Which of 15 crystals that contain lead has an effective electron mass of 0.750 mₑ, within 0.030 mₑ? The effective electron mass is calculated with PBE in CP2K 2026.2, one candidate at a time. The band gap of each candidate is known from earlier calculations:

```
candidate,band gap (eV)
SrPb2TeO6 (Fm-3m),2.160
SnPb4Te2Se3 (R3m),0.327
SiGe3Pb4C8 (I-4m2),1.069
Pb2SeS (Pmm2),0.472
TaPb2BiO6 (R-3),1.981
Sr2ZrPbO6 (P4/mmm),0.434
Zn3Pb5SeS7 (P3m1),0.716
ScTaPb2O6 (Pmm2),2.546
LaNbPb2O6 (Amm2),2.667
Cs2NaPb3I9 (P-3m1),1.409
Si2GePbN4O2 (P1),1.569
W2Pb6Br3ClO10 (Amm2),2.420
Sr2TiPbO6 (P4mm),0.498
CsInPb2F6 (R3),3.630
Cs2Pb2IBr5 (I4/mmm),1.542
```

The choice is guided by a trend seen earlier for crystals that contain lead. Those with a larger band gap mostly show a larger effective electron mass. First calculated: Zn3Pb5SeS7, giving 1.015 mₑ. The result is too high. We move to a crystal with a smaller band gap, SnPb4Te2Se3 (0.327 eV), which gives 0.124 mₑ. A linear estimate through the last two points gives a band gap of about 0.600 eV. The remaining crystal closest to that is Sr2TiPbO6, at 0.498 eV. It comes out at 0.321 mₑ. After three runs, the search ends without a match. The results so far, together with the rule that guided the search, place the wanted band gap between 0.498 eV and 0.716 eV, but none of the untried candidates falls in that range. The closest result was that of Zn3Pb5SeS7, at 1.015 mₑ.